# Searching among crystals of three elements for a chosen volume per atom

We now ask which of 12 crystals of three elements has a volume per atom of 18.5 Å³, within 1.0 Å³. The volume per atom is calculated with RPBE in VASP, one candidate at a time.

Below, the candidates are listed with their mean atomic mass, which we know beforehand.

```
candidate         structure  mean atomic mass (u)
TaSbSe               P4/mmm                127.23
Ca3AsP                Pm-3m                 45.23
CsPbCl3    cubic perovskite                 89.29
LiTaO3                  R3c                 47.18
KTaO3      cubic perovskite                 53.61
Pd2Bi2Te               R-3m                151.68
LaIrSi3                I4mm                 83.08
Li2RuN2               P-3m1                 28.59
CeRh3B2              P6/mmm                 78.41
Ba2IrO4              I4/mmm                 75.84
LaRuSi3                I4mm                 64.85
InAgI2                P-3m1                119.12
```

To choose among the candidates, we use a trend seen in earlier results for crystals of three elements: those with a higher mean atomic mass mostly show a larger volume per atom.

We begin with InAgI2, which gives 38.5 Å³. The result is above the target. We therefore choose a candidate with a lower mean atomic mass, namely LiTaO3 at 47.18 u, and obtain 11.1 Å³. A linear estimate gives a mean atomic mass of about 66.61 u. Among the remaining candidates, LaRuSi3 comes closest at 64.85 u. It gives 18.5 Å³. Since this falls within the tolerance, this crystal is the answer, found after three runs.